Finding a crystal with a given transverse speed of sound among crystals of three elements

Among 8 crystals of three elements, we looked for one with a transverse speed of sound of 2.70 km/s, allowing 0.08 km/s, and evaluated the candidates one by one with revPBE+D3 in SIESTA. Earlier calculations provide the mean nearest-neighbour distance for the candidates, as summarised in the table.

| candidate | structure | mean nearest-neighbour distance (Å) |
|---|---|---|
| Na9SbP2 | Immm | 3.02 |
| MgSiAs2 | I-42d | 2.43 |
| Zn2CdTe3 | C222_1 | 2.69 |
| GaIn2Sb3 | I-4m2 | 2.78 |
| MgSiN2 | I-42d | 1.85 |
| Cd3SeS2 | Imm2 | 2.55 |
| Sr2CaO3 | P-3m1 | 2.51 |
| GaIn2As3 | I-4m2 | 2.59 |

Among crystals of three elements, a larger mean nearest-neighbour distance has mostly gone with a lower transverse speed of sound in earlier results, and this guides which candidate to try.

Starting with Na9SbP2, we obtain 2.28 km/s. The value is below the target, and the next candidate therefore has a smaller mean nearest-neighbour distance. For GaIn2Sb3, with 2.78 Å, the result is 2.05 km/s. Against the rule of thumb, GaIn2Sb3 took the value further from the target, which shows that the mean nearest-neighbour distance alone does not decide the outcome. The search went on. Since the result is too low, we chose Cd3SeS2, whose mean nearest-neighbour distance is smaller at 2.55 Å, and obtained 1.55 km/s. The outcome for Cd3SeS2 runs against the rule of thumb, showing that the mean nearest-neighbour distance does not account for everything. The search continued. Since the result is too low, we chose MgSiAs2, whose mean nearest-neighbour distance is smaller at 2.43 Å, and obtained 2.68 km/s. This is within the tolerance, so the crystal sought has been found after four runs.